### Looking through crystals that contain aluminium for a crystal with a given effective hole mass

This search asks which of 13 crystals that contain aluminium reaches an effective hole mass of 0.91 mₑ, within 0.07 mₑ. The effective hole mass is computed for a single candidate at each step, with PBEsol in VASP 6.6.1. Earlier calculations give the band gap of each candidate, listed below.

| candidate | band gap (eV) |
|---|---|
| Al2Ga3InP6 (Cm) | 1.3 |
| Al2H2C (I-4m2) | 1.4 |
| Sc2AlInN4 (Pmmm) | 0.8 |
| LaLuAl2O6 (P-3m1) | 3.2 |
| Al8SbAs3P4 (R3m) | 0.7 |
| Al2Ag2SO3 (C2) | 0.7 |
| AlIn3B2Sb3P3 (P31m) | 0.6 |
| BaZrAl2O6 (P2_1/c) | 4.0 |
| TaAlPb2O6 (P4/mmm) | 1.4 |
| ZnAlPS (R3m) | 2.0 |
| YScAl2N4 (P-42m) | 1.7 |
| YScAl2O6 (R32) | 4.1 |
| Al2Ga2Sb3As (Cm) | 0.3 |

We let earlier results for crystals that contain aluminium guide the choice. In those, the ones with a larger band gap mostly have a larger effective hole mass. The first candidate is Sc2AlInN4, with an effective hole mass of 0.37 mₑ. With the result below the target, the next choice is YScAl2N4, which has a larger band gap of 1.7 eV. Its result is 2.46 mₑ. Since the result is above the target, we pick a crystal with a smaller band gap, namely Al2Ga3InP6 (1.3 eV). It gives 0.32 mₑ. That is too low, so the next candidate should have a larger band gap: Al2H2C, with 1.4 eV. It gives 0.95 mₑ. That matches the target of 0.91 mₑ, so this is the crystal we were looking for, found after four runs.